We want the pressure at which GaAgTe2 (I-42d) has a mean nearest-neighbour distance of 2.6726 Å, give or take 0.0020 Å. To find it we run HSE06 calculations with VASP. Keep in mind, though, that runs are possible at 0, 0.5, 1 and 2 GPa and nowhere in between.

Beginning at 1 GPa, the result is 2.6630 Å. What we have so far is too low. Physics helps here: pressure usually brings the atoms closer together. Following that, the next setting is 0 GPa, and it gives 2.6808 Å.

Following a straight line through the last two results lands us near 0.46 GPa. Running at the closest setting, 0.5 GPa, we get 2.6717 Å. So we have hit the target of 2.6726 Å within the tolerance, and it took three runs in total.